Which pressure gives KGeAsCl2 (P-6m2) a mean nearest-neighbour distance of 2.5714 Å, within 0.0070 Å? Runs with MACE-MPA-0 in MACE 0.3.16 settle it. The search is limited to 0, 1.5, 3 and 4.5 GPa, as runs at other settings are not possible.

The first run, at 1.5 GPa, gives 2.6592 Å. The value so far is too high. Since pressure usually brings the atoms closer together, the next setting is 3 GPa. It gives 2.6109 Å.

A straight line through the last two runs reaches the target at about 4.2 GPa. The nearest available setting is 4.5 GPa, which gives 2.5727 Å. This is within the tolerance of the target, so the search ends.